The aim here is to find at which biaxial strain in the (100) plane the minimum direct gap of GaAlN2 (Cm) comes to 4.65 eV, within 0.02 eV. I answer this with GLLB-SC calculations in GPAW 26.7.0. For the geometries, I used structures relaxed beforehand with a different method, r2SCAN. Calculations can be carried out only at the following settings: -0.75, 0, +0.75 and +1.5 %.

The first run, at -0.75 %, gave 4.80 eV.

Starting from an extreme setting gave a value that was too high. With every remaining setting on one side, 0 % was tried next, and the result was 4.64 eV.

This is close enough to 4.65 eV to fall within the tolerance, so no further runs were needed.

Interpolating between the runs, exactly 4.65 eV would be reached at about -0.047 %.